**Target lattice parameter c for InSe (P-6m2): scan of share of In replaced by Ga**

Which share of In replaced by Ga gives InSe (P-6m2) a lattice parameter c of 6.5861 Å within 0.0200 Å? Runs with SevenNet-l3i5+D3(BJ) in SevenNet answer this. The available settings are limited to 0, 12.5, 50, 87.5 and 100 %.

At 50 % the value is 6.8165 Å.

The result is too high, but a single run does not give the direction. At 100 %: 6.5295 Å.

By a straight line through the last two runs, the target lies at about 90 %. Run at 87.5 %, the nearest available: 6.5984 Å.

That matches 6.5861 Å within tolerance, and the search stops here, after three runs.